Which of 14 crystals of space group Cm reaches a shear modulus of 16 GPa, within 1 GPa? Candidates are calculated one after another with Stillinger-Weber in LAMMPS.

The mean nearest-neighbour distance of each candidate is known from earlier calculations and is listed below.

```
candidate	mean nearest-neighbour distance (Å)
Cd10Se9S	2.600
Zn5SeS4	2.358
Cd3HgTeS3	2.563
Zn2Cd2HgSeS4	2.436
ZnCdHg4Te6	2.734
Zn2CdHgS4	2.387
Cd5SeS4	2.534
Zn3Cd2Te3Se2	2.557
Cd3Hg3Te3Se2S	2.631
Zn3Cd5S8	2.414
Cd5HgSe3S3	2.553
Hg5Te3Se2	2.700
Zn3CdTe2SeS	2.491
Hg5SeS4	2.545
```

Earlier results for crystals of space group Cm mostly pair a larger mean nearest-neighbour distance with a lower shear modulus. The next candidate is chosen on that basis. Starting with Cd3Hg3Te3Se2S, the calculated shear modulus is 20 GPa. The value is too high. Hg5Te3Se2, whose mean nearest-neighbour distance is larger at 2.700 Å, gives 16 GPa. This is close enough to 16 GPa. The crystal sought has been found after two runs.